The pressure at which MgAg (CsCl type) attains a given transverse speed of sound

To determine the pressure at which MgAg (CsCl type) attains a transverse speed of sound of 2.510 km/s, within 0.010 km/s, a series of PBEsol calculations was carried out in VASP 6.6.1. Calculations are available only at 0, 2.5, 5 and 10 GPa, so the search is confined to these settings.

The first calculation, at 0 GPa, gives 2.270 km/s. With the first run placed at one end of the range of settings and its result too low, the remaining candidates all lay on one side, and the following run, at 5 GPa, gave 2.403 km/s. A linear estimate based on the two most recent runs places the target near 9.0 GPa, so the next calculation is made at 10 GPa, the closest available setting. It yields 2.515 km/s. This lies within the tolerance, and the search ended there.